Goal: a minimum direct gap of 2.3 eV, within 0.1 eV, among 9 crystals of space group Fmm2. Method HSE06@PBE, program GPAW 26.7.0, one crystal per run. Relaxation was done separately, with r2SCAN.

Table of candidates with mean atomic mass, known in advance:

```
candidate    mean atomic mass (u)
ZrSi3O8                     25.29
Lu3GeN3O2                   74.62
Y3GeN3O2                    45.93
Si3CO8                      18.69
La3GeN3O2                   62.60
Si3GeO8                     23.74
Mg2Zn2Te3Se                 80.14
HfSi3O8                     32.56
Si3SnO8                     27.58
```

Earlier results for crystals of space group Fmm2 show that a higher mean atomic mass mostly goes with a smaller minimum direct gap. This guides the choice of candidates here.

1. ZrSi3O8 first. Result 6.6 eV.
2. Above target, so higher mean atomic mass next: Lu3GeN3O2, mean atomic mass 74.62 u, gives 4.0 eV.
3. Too high, so the search moves to a higher mean atomic mass. Mg2Zn2Te3Se, with 80.14 u, gives 2.3 eV.

That meets the target of 2.3 eV, so this crystal is the one looked for. Stopped after three runs.